# ScHf5 (P-62m): adjusting pressure to reach a given lattice parameter a

Target: a lattice parameter a of 5.5399 Å for ScHf5 (P-62m), to within 0.0040 Å, by varying the pressure. Calculations were done with PBE in GPAW 26.7.0. The settings open to us are limited to 0, 1, 2, 3 and 4 GPa.

The run at 3 GPa comes out at 5.5219 Å.
Pressure usually shortens the lattice parameters, as is well established. With the value too low, the search moves to 1 GPa and obtains 5.5576 Å.
A straight line through the last two runs reaches the target at about 2.0 GPa. The nearest available setting is 2 GPa, which gives 5.5394 Å.
Close enough to 5.5399 Å, so the search is complete.

Every run mentioned above appears in the table that follows, listed in order of calculation.

| pressure (GPa) | a (Å) |
|---|---|
| 3 | 5.5219 |
| 1 | 5.5576 |
| 2 | 5.5394 |